PW91 calculations in VASP, done one candidate at a time, are used to find which of 8 crystals that contain lithium has an elastic constant C44 within 0.9 GPa of 41.4 GPa.

For each candidate, the mean nearest-neighbour distance is available from earlier calculations:

\begin{tabular}{lr}
\hline
candidate & mean nearest-neighbour distance (Å) \\
\hline
Na3LiI4 (P-43m) & 2.923 \\
Li3Au (Fm-3m) & 2.732 \\
Li3AuO (Pm-3m) & 2.148 \\
Li3Zn (Fm-3m) & 2.776 \\
Li3Y (Fm-3m) & 3.115 \\
Na3LiBr4 (P-43m) & 2.689 \\
Li3Cd (Fm-3m) & 2.880 \\
Li3Ag (Fm-3m) & 2.799 \\
\hline
\end{tabular}

Among crystals that contain lithium, a larger mean nearest-neighbour distance has mostly gone with a lower elastic constant C44 in earlier results. This guides which candidate to try next. We start with Li3Zn, which gives 21.1 GPa. The value is too low. Li3AuO, whose mean nearest-neighbour distance is smaller at 2.148 Å, comes next and gives 41.5 GPa. This crystal therefore meets the target of 41.4 GPa, and the search is complete.